We sought to identify which of 13 crystals that contain selenium has a mean nearest-neighbour distance of 2.56 Å, to within 0.01 Å, by calculating the mean nearest-neighbour distance of one candidate at a time with PBE+D3(BJ) in VASP 6.6.1.

Below, the candidates are listed together with their previously known mean atomic mass.

| candidate | structure | mean atomic mass (u) |
|---|---|---|
| GaSe | C2/m | 74.3 |
| HfTeSe | P-6m2 | 128.4 |
| W3MoTe2SeS5 | Pm | 95.2 |
| Nb2W2TeSe7 | Cm | 102.8 |
| Ga3InSe4 | Pm | 80.0 |
| ScSe | P-3m1 | 62.0 |
| Re3WSe4S4 | P-6m2 | 98.9 |
| HfTiSe3S | Pm | 82.6 |
| Mo3Te2Se3S | Cm | 90.2 |
| W3MoSe2S6 | Cm | 83.1 |
| GaSbTe2Se | C2/m | 105.1 |
| Mo4SeS7 | P3m1 | 57.3 |
| MoSeS | Cm | 69.0 |

For crystals that contain selenium, previous calculations indicate that those with a higher mean atomic mass mostly also have a larger mean nearest-neighbour distance, and the next candidate was chosen on this basis.

1. We began with MoSeS, for which the mean nearest-neighbour distance was calculated to be 2.44 Å.
2. The result lies below the target. The next candidate, W3MoSe2S6, has a higher mean atomic mass (83.1 u) and gave 2.42 Å.
3. W3MoSe2S6 did not follow the expected trend and moved the result away from the target. Since the mean atomic mass evidently does not account for everything, further candidates were calculated. Since the value was too low, Nb2W2TeSe7 was calculated next, its mean atomic mass of 102.8 u being higher. The result was 2.56 Å.

As the value lies within the tolerance, this is the crystal sought, found after three runs.